Finding the biaxial strain in the (001) plane at which InCuAgSn (Pm) reaches a set strain normal to the plane

This search looks for the biaxial strain in the (001) plane at which the strain normal to the plane of InCuAgSn (Pm) equals -1.6 % within 0.4 %. Each run is a PBEsol calculation in VASP 6.6.1. Only the following settings can be used for a run: -2.4, -1.2, +1.2 and +2.4 %.

The run at +2.4 % comes first and gives -3.3 %.

So far the result has been too low. A crystal that is stretched in a plane usually gets thinner across it, which is why I chose +1.2 % for the next run. The result was -1.7 %. The search is complete after two runs, as the result falls within the tolerance.